Among 9 crystals that contain indium, we look for one with a minimum direct gap of 0.91 eV, within 0.07 eV. The minimum direct gap is calculated with HISS+SOC in the unnamed code for one candidate after another. Below is the mean nearest-neighbour distance of each candidate, taken from earlier calculations.

```json
[
  {"candidate": "Al3Ga2InSb6 (P3m1)", "mean nearest-neighbour distance (Å)": 2.6672},
  {"candidate": "AlIn3Sb4 (P3m1)", "mean nearest-neighbour distance (Å)": 2.7536},
  {"candidate": "AlIn3P4 (P3m1)", "mean nearest-neighbour distance (Å)": 2.4669},
  {"candidate": "Al3Ga2InP6 (P3m1)", "mean nearest-neighbour distance (Å)": 2.3746},
  {"candidate": "In5As4P (Imm2)", "mean nearest-neighbour distance (Å)": 2.5912},
  {"candidate": "AlIn3As4 (P3m1)", "mean nearest-neighbour distance (Å)": 2.5549},
  {"candidate": "Al3Ga2InAs6 (P3m1)", "mean nearest-neighbour distance (Å)": 2.4637},
  {"candidate": "Al3Ga2InN6 (P3m1)", "mean nearest-neighbour distance (Å)": 1.9093},
  {"candidate": "GaInTe2 (I4/mcm)", "mean nearest-neighbour distance (Å)": 2.8224}
]
```

For crystals that contain indium, earlier results suggest that mean nearest-neighbour distance and minimum direct gap mostly move in opposite directions. A candidate with a larger mean nearest-neighbour distance is therefore likely to have a smaller minimum direct gap, and we choose accordingly.

The first candidate is Al3Ga2InSb6, and its minimum direct gap comes out as 0.65 eV. Too low, then, and so the next candidate should have a smaller mean nearest-neighbour distance. We take In5As4P (2.5912 Å) and find 0.88 eV. The search is finished, since this crystal comes close enough to 0.91 eV. It took two runs.